Searching over the pressure for a target lattice parameter c in Li2BiSbS4 (Pmma)

The task is to find the pressure at which Li2BiSbS4 (Pmma) has a lattice parameter c of 11.0387 Å, within 0.0040 Å. The calculations are carried out with r2SCAN+rVV10 in VASP. The set of available settings is limited to 0, 0.5, 1 and 1.5 GPa.

Starting at 0 GPa, we obtain 11.0982 Å. The current value is too high, and pressure usually shortens the lattice parameters. This points towards 0.5 GPa, where the result is 11.0681 Å. From a straight line through the two most recent points, the target lies near 0.99 GPa. At 1 GPa, the nearest available setting, the result is 11.0399 Å. This result is close enough to the target, so no further runs are needed.